This section follows a search for the biaxial strain in the (100) plane at which the density of ZrHfN (Cmmm) equals 9.983 g/cm³ within 0.020 g/cm³, using SevenNet-l3i5 in SevenNet. It is worth keeping in mind that the runs are limited to a fixed set of settings, namely -3.6, -2.4, -1.2 and 0 %.

A first calculation at 0 % yields 9.836 g/cm³. Our current result is too low. We know from physics that stretching a crystal usually lowers its density. This points to -2.4 % as the next setting, and the calculation gives 10.124 g/cm³. From a straight line through the two latest points, the target should lie near -1.2 %. The closest setting available, -1.2 %, yields 9.979 g/cm³. This is within the tolerance of the target, so the search ends here.